Question: which of the 15 films that contain tellurium reaches an electron affinity of 3.50 eV, within 0.02 eV? It is answered by calculating one candidate at a time with WC in GPAW. All structures come from an earlier relaxation with PBEsol, a different method.

Earlier calculations give the following values of band gap for the candidates.

| candidate | crystal structure | film | band gap (eV) |
|---|---|---|---|
| Ga10Hg5Te4Se6(010) | – | 9 Å, Te at the surface | 0.512 |
| Zn2Cd2TeS3(11-20) | – | 8 Å, Te at the surface | 2.146 |
| Sn2Pb3Te3Se2(010) | Imm2 | 12.5 Å | 0.529 |
| Mg3HgTe2S2(11-20) | P3m1 | 10.8 Å | 1.514 |
| Na3PTeS3(001) | – | 14 Å, Te at the surface | 1.638 |
| Mg2ZnHg2Te5(010) | Cm | 6.8 Å | 1.495 |
| HgCdTe2(11-20) | R3m | 9.2 Å | 1.013 |
| CdTe(10-10) | wurtzite | 11.9 Å | 1.281 |
| Hg2TeSe(110) | – | 9 Å, Te at the surface | 0.479 |
| Sb4Te5Se(010) | C2/m | 8.5 Å | 0.594 |
| TeO2(101) | P4_12_12 | 8.1 Å | 2.165 |
| SnPbTe2(11-20) | R-3m | 9.0 Å | 0.693 |
| Mg3Te2S(11-20) | P-3m1 | 8.0 Å | 1.119 |
| Zn2TeS(11-20) | R3m | 6.1 Å | 1.796 |
| Ge3TeSeS(11-20) | P3m1 | 7.9 Å | 0.764 |

Earlier results for films that contain tellurium show that those with a larger band gap mostly have a smaller electron affinity. This guides the choice of the next candidate. Starting with Na3PTeS3(001), the result is 3.99 eV. Too high. Next is TeO2(101), chosen for its larger band gap of 2.165 eV, and it gives 3.50 eV. Here the crystal meets the target of 3.50 eV, and no further candidates need checking.